### Finding the share of Zn replaced by Mg at which ZnCdO2 (Cm) reaches a set density

At which share of Zn replaced by Mg does the density of ZnCdO2 (Cm) come to 5.7 g/cm³? The tolerance is 0.1 g/cm³. Runs are done with MACE-MPA-0 in MACE. The choice is limited to 0, 25, 50, 75 and 100 %. Runs at other settings are not possible.

The search starts at 50 %, which gives 5.4 g/cm³. The value lies below the target. A second run at 75 % should show the direction. It gives 5.1 g/cm³. The last two points on a straight line give about 25 % for the target. The run goes to 25 %, the nearest option, and gives 5.7 g/cm³. This lies within the tolerance. The search ends.